For YAlN2 (P3m1), the biaxial strain in the (0001) plane giving an in-plane stress of 3.4 GPa within 0.4 GPa is located with LDA calculations in CP2K 2026.2. Calculations are available only at -3, -1.5, +1.5 and +3 %.

Starting at +3 %, the result is 4.3 GPa. As more stretching needs more tensile stress and the result so far is too high, the search moves to −1.5 %, giving −2.7 GPa. The results at −1.5 % and +3 % bracket the target. A run at +1.5 %, between the two, gives 2.3 GPa. Between the neighbouring settings +1.5 % and +3 % the result passes the target of 3.4 GPa, yet neither run is within tolerance. The nearest result is 4.3 GPa, from +3 %. Interpolating linearly gives about +2.3 % for the target.